This part looks for the biaxial strain in its plane that gives HfPt3Se8 (single layer) a film height of 3.118 Å, within 0.005 Å. All runs use PBEsol in GPAW. The workflow supports runs at 0, +0.8, +1.6 and +2.4 % and at no other settings.

At 0 %, the first run gives 3.188 Å. A first run at the outermost setting gave a value that was too high. The only way to go from there is toward the other end, so we tried +0.8 % next and got 3.154 Å.

From a straight line through the two latest points, the target should lie near +1.65 %. At +1.6 %, the nearest available setting, we get 3.118 Å. That falls within the tolerance, which finishes the search after three runs.